The task is to find a crystal with a density of states near the Fermi level of 0.65 states/eV per atom, within 0.04 states/eV per atom. There are 8 films with (110) faces to choose from. We calculate them one by one with r2SCAN in GPAW 26.7.0. Earlier calculations give the mean nearest-neighbour distance of each candidate. The table below lists them.

| candidate | crystal structure | film | mean nearest-neighbour distance (Å) |
|---|---|---|---|
| FeSi(110) | CsCl type | 17.4 Å | 2.3409 |
| TiTaSi4(110) | F222 | 8.3 Å | 2.5117 |
| ZnRu2Ge(110) | P4/mmm | 4.2 Å | 2.5805 |
| Ti2AlCu(110) | Pmmm | 4.6 Å | 2.5781 |
| CdO(110) | rock salt | 6.6 Å | 2.2470 |
| TaVRu2(110) | P4/mmm | 4.1 Å | 2.5348 |
| NaBi(110) | P4/mmm | 19.2 Å | 3.2877 |
| VWSi2Ge2(110) | P4/mmm | 4.6 Å | 2.5250 |

The mean nearest-neighbour distance helps us here. In earlier results for films with (110) faces, crystals with a larger mean nearest-neighbour distance mostly also had a higher density of states near the Fermi level. The first candidate is TiTaSi4(110). Its density of states near the Fermi level comes out as 0.50 states/eV per atom. The value is below the target. Next comes ZnRu2Ge(110), whose mean nearest-neighbour distance is larger at 2.5805 Å. The result is 1.49 states/eV per atom. A linear estimate through the two most recent results gives a mean nearest-neighbour distance of about 2.5221 Å. Of the candidates still available, VWSi2Ge2(110) lies nearest at 2.5250 Å, and its result is 0.68 states/eV per atom. This is the crystal we want. It took three runs to find it.